Using MACE with MACE-MPA-0, candidates among 12 crystals of space group P-3m1 that contain oxygen are calculated one by one until one has a density of 6.26 g/cm³, within 0.20 g/cm³.

The mean atomic mass, already known, is listed for each candidate:

\begin{tabular}{lr}
\hline
candidate & mean atomic mass (u) \\
\hline
Au2PtSnO4 & 96 \\
La2LuAl3O9 & 45 \\
Hf2TiO6 & 56 \\
Pb3SO2 & 114 \\
HfCdCu2O4 & 60 \\
YbLaAl2O6 & 46 \\
ScInAg2O4 & 55 \\
LuInCu2O4 & 60 \\
La2SeO2 & 78 \\
Ti2NbO6 & 32 \\
La3Al2GaO9 & 46 \\
BaSr2Ti3O9 & 40 \\
\hline
\end{tabular}

Guide for the choice: in earlier results for crystals of space group P-3m1 that contain oxygen, mean atomic mass and density mostly rise together.

Starting with LuInCu2O4, the density comes out at 6.82 g/cm³. The result is above target. Next comes ScInAg2O4, whose mean atomic mass is lower at 55 u, and it gives 6.14 g/cm³. It meets the target of 6.26 g/cm³. This is the crystal sought.